Search over pressure for a target band gap of MgS (rock salt)

The band gap of MgS (rock salt) was to be brought to 2.886 eV, within 0.010 eV, by choice of the pressure. The runs used PBE in Quantum ESPRESSO. Only the settings 0, 2.5, 5 and 10 GPa were available for the runs.

At 2.5 GPa, the first run gave 2.819 eV. The result fell short of the target, but a single run gave no direction. A second run at 10 GPa gave 2.982 eV. From the last two runs, a linear estimate pointed to about 5.6 GPa. At 5 GPa, the nearest setting available, the result was 2.880 eV. This was within the tolerance, and the search ended after three runs.